For 11 crystals with the half-Heusler structure that contain antimony, the task is to find one whose band gap equals 0.32 eV within 0.04 eV, by calculating the band gap of single candidates in ABINIT with LDA. Earlier calculations provide the mean nearest-neighbour distance for every candidate, as shown below.

\begin{tabular}{lr}
\hline
candidate & mean nearest-neighbour distance (Å) \\
\hline
TiCoSb & 2.4972 \\
InNiSb & 2.6523 \\
ScNiSb & 2.5852 \\
ZnAgSb & 2.7195 \\
ZrCoSb & 2.5874 \\
MgAgSb & 2.7735 \\
NbFeSb & 2.5320 \\
CaAuSb & 2.8690 \\
CdAgSb & 2.8060 \\
YNiSb & 2.6897 \\
TaRuSb & 2.6328 \\
\hline
\end{tabular}

For crystals with the half-Heusler structure that contain antimony, earlier results indicate that the band gap is mostly smaller where the mean nearest-neighbour distance is larger. The candidates are chosen on this basis. InNiSb was calculated first and yielded 0.00 eV. To bring the value up, the next pick had a smaller mean nearest-neighbour distance. It was ScNiSb, whose mean nearest-neighbour distance was 2.5852 Å, and the result was 0.29 eV. The target of 0.32 eV is thereby met within the tolerance, and this crystal is identified as the one sought.